We look for the strain along [0001] under uniaxial stress that gives Fe2Co3Pt (P-3m1) a uniaxial stress of 4.0 GPa, to within 0.9 GPa. Each run is a PBEsol calculation in VASP. We may pick from -2.4, -1.2, +1.2 and +2.4 %. No other setting can be run.

The search begins at -2.4 %, with a result of -10.3 GPa. Here the result is too low. It is known that more stretching needs more tensile stress. Following this, we try -1.2 %. It yields -4.9 GPa. Draw a straight line through the last two results. It hits the target at about +0.8 %. We run the nearest setting, +1.2 %, and get 4.4 GPa. Close enough. The target of 4.0 GPa is reached, and the search ends after three runs.